**Adjusting share of Na replaced by Hg in Na3SI (Pm-3m) until the density matches the target**

Question for this entry: at which share of Na replaced by Hg does the density of Na3SI (Pm-3m) come to 4.2 g/cm³ (within 0.3 g/cm³)? I answer it with r2SCAN runs in the unnamed plane-wave code. Runs are possible at 0, 33.3, 66.7 and 100 % and at no other setting.

Starting at 0 %, I get 2.6 g/cm³.

My starting point was already at the end of the range, and the result there was too low. That leaves only one direction to go, so the next run was 66.7 %, which gave 6.3 g/cm³.

The last two runs, joined by a straight line, point to about 29 %. The closest I can take is 33.3 %, which gives 4.4 g/cm³.

Good enough: the result is within tolerance, and I made three runs in total.

I list every run so far below, in the order in which it was made.

| share replaced (%) | density (g/cm³) |
|---|---|
| 0 | 2.6 |
| 66.7 | 6.3 |
| 33.3 | 4.4 |